Screening crystals that contain barium for a crystal with a given density of states near the Fermi level

The task is to pick, from 9 crystals that contain barium, a crystal with a density of states near the Fermi level of 0.265 states/eV per atom within 0.020 states/eV per atom. We calculate the density of states near the Fermi level with WC in SIESTA 5.4.2, one candidate at a time. All structures were first relaxed with PBEsol and then used as they were.

The following table gives the known mean atomic mass for every candidate.

```
candidate,structure,mean atomic mass (u)
Ba2TiFeO6,P4/mmm,47.44
BaCo2As2,I4/mmm,81.01
Ba2TiNbS6,P-3m1,60.78
BaCoSO,Cmcm,61.08
Ba2CaOsO6,Fm-3m,60.10
BaCoO3,P6_3/mmc,48.85
BaLi2Ga2,I4/mmm,58.13
Ba2VGeS6,P-3m1,59.06
BaAl4,I4/mmm,49.05
```

The choice is guided by a trend seen in earlier results for crystals that contain barium: a higher mean atomic mass mostly comes with a higher density of states near the Fermi level. The first candidate is Ba2VGeS6, and its density of states near the Fermi level comes out as 0.354 states/eV per atom. The value lies above the target, so the next candidate should have a lower mean atomic mass. We choose BaLi2Ga2 (58.13 u) and obtain 0.387 states/eV per atom. Contrary to the rule of thumb, BaLi2Ga2 takes us further from the target. The mean atomic mass alone does not decide the outcome. Being above the target, this points to a lower mean atomic mass, so we try BaAl4 at 49.05 u. It yields 0.275 states/eV per atom. This is the crystal that was sought, so the search ends here.